The goal is to find the thickness of a film with (100) faces at which the surface energy for ZnGeN2 (Pna2_1) comes to 1.757 J/m², within 0.002 J/m². I ran PBEsol calculations in VASP at several settings. Runs are limited to 5.4, 8.2, 10.9 and 13.6 Å, and no other settings are available.

The first run, at 13.6 Å, gives 1.762 J/m². Since the first run used an extreme setting and its value was too high, the search can only move one way from there. The next run, with 8.2 Å, gave 1.730 J/m². Between 8.2 Å and 13.6 Å the value crosses the target, so 10.9 Å is next. It comes out at 1.757 J/m². Good enough, as it's inside the tolerance, and the search ends there.